The aim of this search is to find the biaxial strain in the (11-20) plane at which the volume per atom of SnPb2Se2S (P3m1) reaches 28.1 Å³, within 0.1 Å³. The question is answered with PBE calculations in VASP. Runs can be carried out only at -2.4, -1.6, -0.8 and 0 %, so the answer has to be found among these settings.

Starting at 0 %, the calculation returns 28.4 Å³. Stretching a crystal usually gives it more volume, as is known from physics. With the current value too high, this fixes the side on which the next setting lies, and -1.6 % was therefore run. Its result was 27.8 Å³. The last two runs define a straight line that crosses the target at about -0.80 %. Of the available settings, -0.8 % is closest, and it yields 28.1 Å³. This is within the tolerance, and the search ends here after three runs.

The runs discussed so far are summarised in the table below, which keeps the order in which they were performed.

```
strain (%)  volume per atom (Å³)
0                           28.4
-1.6                        27.8
-0.8                        28.1
```